Setting the band gap of In2PI (P-6m2) by varying the pressure

Which pressure gives In2PI (P-6m2) a band gap of 0.21 eV, allowing 0.04 eV? The answer comes from calculations with rev-vdW-DF2, run in Quantum ESPRESSO. Runs can only be done at 0, 1, 2 and 4 GPa. Nothing in between is available.

The first run, at 0 GPa, gives 0.77 eV. With the first run at an extreme setting giving too high a value, there was only one way to go, and 1 GPa was run next, giving 0.46 eV.

The linear estimate from the last two runs puts the target near 1.8 GPa. We run at 2 GPa, the closest setting, and obtain 0.24 eV. This lies within the tolerance, and the search ends.